### Finding the biaxial strain in the (0001) plane that gives LaGdO3 (P3m1) a chosen band gap

Let me now determine at which biaxial strain in the (0001) plane the band gap of LaGdO3 (P3m1) equals 3.100 eV to within 0.009 eV. I calculate it with PBE, running VASP. Runs are possible at -2, -1, 0, +1 and +2 %, and at no other settings.

I begin at 0 %, which gives 3.187 eV.

The result lies above the target, and a second run is needed to find the direction. At +1 % it comes out at 3.143 eV.

A straight line through the last two runs reaches the target at about +2.0 %. The nearest setting available is +2 %, which gives 3.101 eV.

The result lies within the tolerance of the target, so I am done after three runs.